At which strain along [001] under uniaxial stress does the mean nearest-neighbour distance of TiO2 (I4_1/amd) come to 1.9247 Å, within 0.0005 Å? The search answers this with PBEsol calculations in Quantum ESPRESSO. Calculations are available only at -2.4, -1.2, 0, +1.2 and +2.4 %.

At -1.2 %, the first run gives 1.9318 Å. The target is lower than this. To learn which way to go, a second run is made at +1.2 %. It yields 1.9270 Å. A straight line through the last two runs reaches the target at about +2.4 %. The nearest available setting is +2.4 %. It gives 1.9246 Å. The target of 1.9247 Å is reached within the tolerance. The search ends after three runs.

The runs described above are listed below in the order in which they were made.

| strain (%) | mean nearest-neighbour distance (Å) |
|---|---|
| -1.2 | 1.9318 |
| 1.2 | 1.9270 |
| 2.4 | 1.9246 |